# A target minimum direct gap in crystals of space group I4/mmm that contain oxygen

The goal: among 12 crystals of space group I4/mmm that contain oxygen, find a minimum direct gap of 2.1 eV. Within 0.1 eV is fine. The minimum direct gap comes from HSE06@PBE, run in GPAW, candidate by candidate. The structures weren't relaxed with the same method. That was done beforehand with PBE.

The table lists the mean atomic mass for each candidate. We have those numbers already.

| candidate | mean atomic mass (u) |
|---|---|
| TaNbAl2Pb4O12 | 67 |
| RbAgO | 70 |
| Li2MgNb2O7 | 28 |
| SiO2 | 20 |
| Bi2SeO2 | 106 |
| SrLi2Nb2O7 | 33 |
| Ba4Sb2O | 116 |
| KAgO | 54 |
| GeO2 | 35 |
| NaAgO | 49 |
| CsAgO | 86 |
| Sr2HfO4 | 60 |

Earlier results for crystals of space group I4/mmm that contain oxygen show a pattern. Those with a higher mean atomic mass mostly have a smaller minimum direct gap. We use that to pick the next candidate.

Start with Li2MgNb2O7. It comes out at 4.0 eV. That's above the target. We go for a higher mean atomic mass: TaNbAl2Pb4O12, with 67 u. Result: 2.7 eV. Linear estimate: a mean atomic mass of about 85 u. Closest remaining: CsAgO, at 86 u. Value: 2.9 eV. The result for CsAgO moved away from the target. That goes against the rule of thumb. So the mean atomic mass isn't all that counts. We keep going. To bring the result down, I went to Bi2SeO2, which has a higher mean atomic mass (106 u). Its result was 2.1 eV. That is close enough to 2.1 eV. We are done after four runs.